Which of 10 crystals that contain sulfur has a maximum zone-centre phonon frequency without LO shift of 408 cm⁻¹, within 6 cm⁻¹? The maximum zone-centre phonon frequency without LO shift is calculated with PBEsol in the unnamed code for one candidate at a time. Previously calculated bulk moduli of the candidates are as follows.

| candidate | structure | bulk modulus (GPa) |
|---|---|---|
| Hg4SeS3 | P3m1 | 57.4 |
| Ga2Cu2Se3S | C2 | 74.7 |
| CdHg2S3 | Imm2 | 60.6 |
| Hg3SeS2 | Imm2 | 57.1 |
| TaNbS8 | P422 | 74.2 |
| InCdSbS | R3m | 47.3 |
| LaSc2S4Br | P4/mmm | 57.2 |
| SrCuSO | Cmcm | 63.0 |
| MgHg2S3 | Imm2 | 59.0 |
| Mg2ZnCd2S5 | Imm2 | 62.7 |

Guide for the choice: in earlier results on crystals that contain sulfur, those with a higher bulk modulus mostly had a higher maximum zone-centre phonon frequency without LO shift.

The first candidate is SrCuSO, with a maximum zone-centre phonon frequency without LO shift of 535 cm⁻¹. Too high. Next is InCdSbS, with the lower bulk modulus of 47.3 GPa, giving 266 cm⁻¹. By a linear estimate from the last two results, the target lies at about 55.6 GPa in bulk modulus. Next is Hg3SeS2 (57.1 GPa): 272 cm⁻¹. That is too low. Next comes a crystal with a higher bulk modulus: Mg2ZnCd2S5, at 62.7 GPa. It gives 395 cm⁻¹. In total, four runs were made. The wanted bulk modulus was expected between 62.7 GPa and 63.0 GPa, judging by the results and the rule that directed the search. The untried candidates all lie outside this range. The closest result belongs to Mg2ZnCd2S5: 395 cm⁻¹.